The biaxial strain in the (100) plane at which the minimum direct gap of Al2GaInO6 (Cm) reaches 4.66 eV, within 0.02 eV, is sought by calculations with HSE06@PBE in GPAW 26.7.0. All calculations were performed on structures relaxed with PBEsol. Calculations are available for 0, +1.5, +3 and +4.5 % only.

Starting at +4.5 %, a value of 4.32 eV is obtained.

Since the value at the extreme setting was already too low, the search is limited to the settings on one side. +3 % is tried next and gives 4.49 eV.

The target is estimated at about +1.5 % by a straight line through the last two points. A run at +1.5 %, the nearest available setting, gives 4.66 eV.

With this, the tolerance is satisfied. In total, three runs were made.